# A target formation energy among crystals of space group Immm

The task is to find, among 8 crystals of space group Immm, a crystal with a formation energy of -1.34 eV/atom, to within 0.05 eV/atom, calculating one candidate at a time with PBEsol in the unnamed code.

For every candidate the mean atomic mass is already known, and here it is:

\begin{tabular}{lr}
\hline
candidate & mean atomic mass (u) \\
\hline
In3Ag & 113 \\
ZrNbSi2 & 60 \\
NbMo3 & 95 \\
In3Au & 135 \\
Mn3Fe6SiGe2 & 56 \\
Y3Al2N5 & 39 \\
La3Au4Sn4 & 153 \\
BaSrCo6O8 & 44 \\
\hline
\end{tabular}

What guides the choice is a trend in earlier results for crystals of space group Immm: where the mean atomic mass is higher, the formation energy is mostly higher too.

The first calculation is for In3Au, and the result is -0.06 eV/atom. The value lies above the target. A crystal with a lower mean atomic mass should help, so Y3Al2N5 (39 u) is next, giving -1.32 eV/atom. With that result, close to -1.34 eV/atom, this crystal is the one the search was looking for.